The search covers 11 crystals with the half-Heusler structure and seeks a net spin moment per atom of 1.220 μB, within 0.040 μB. Each step is one PBE calculation in GPAW 26.7.0. Relaxation of the structures was done first, with PBEsol. The density of states near the Fermi level of each candidate is known from earlier calculations and listed below.

```
candidate,DOS within 0.2 eV of the Fermi level (states/eV per atom)
NiMoSi,0.98
MnGaPt,1.03
MnPtP,0.33
MnIrSb,0.42
MnPtSn,0.61
TiCuPt,1.25
MnPtAs,0.26
MnNiSb,0.24
MnPtSb,0.26
MnCoPb,0.97
NiCuPt,1.44
```

The choice uses a trend from earlier results for crystals with the half-Heusler structure: where the density of states near the Fermi level is higher, the net spin moment per atom is mostly smaller. Starting with MnNiSb, the calculation gives 1.333 μB. The value exceeds the target, so the choice moves to a higher density of states near the Fermi level. MnPtP (0.33 states/eV per atom) gives 1.333 μB. Since the value is too high, the next candidate has a higher density of states near the Fermi level: MnPtSn, with 0.61 states/eV per atom. Result: 1.188 μB. MnPtSn gives 1.188 μB and meets the target. In all, three runs were needed.